# Identifying a crystal with a specified ionisation energy among films that contain selenium

The task is to identify, among 13 films that contain selenium, one with an ionisation energy of 6.26 eV within 0.06 eV. Calculations with r2SCAN in VASP are carried out for one candidate at a time. For each candidate, the band gap has been determined in earlier calculations. These values are as follows.

| candidate | crystal structure | film | band gap (eV) |
|---|---|---|---|
| Zn2SeS(11-20) | P3m1 | 5.8 Å | 3.018 |
| Mg3HgSe2S2(11-20) | P3m1 | 4.1 Å | 2.964 |
| ZnCdSeS(11-20) | R3m | 8.0 Å | 2.148 |
| GaTlSe2(100) | I4/mcm | 15.9 Å | 1.025 |
| MgCdSeS(11-20) | P3m1 | 12.5 Å | 2.385 |
| InAgSe2(110) | I-42d | 6.4 Å | 1.743 |
| CdSe(110) | zinc blende | 4.4 Å | 2.273 |
| Ca2TeSe(11-20) | R3m | 4.7 Å | 2.981 |
| SnPbTeSe(11-20) | R3m | 8.8 Å | 1.079 |
| GaIn3Te2Se2(100) | C2 | 4.1 Å | 1.669 |
| Mg2Cd2HgTeSe4(100) | C2 | 9.7 Å | 1.552 |
| ZnHgTeSe(11-20) | R3m | 6.5 Å | 1.290 |
| BaSe(110) | rock salt | 6.9 Å | 1.446 |

Earlier results for films that contain selenium show that those with a larger band gap mostly have a higher ionisation energy, and this guides the choice of candidates.

The search started from SnPbTeSe(11-20), for which the calculated ionisation energy is 4.68 eV. Since the value falls short of the target, the next candidate was chosen with a larger band gap. This is MgCdSeS(11-20), at 2.385 eV, and the result was 6.17 eV. The last result is too low, so a crystal with a larger band gap was taken next: Mg3HgSe2S2(11-20), with a band gap of 2.964 eV. It gave 6.31 eV. This identifies the crystal sought, and no further candidates need to be examined.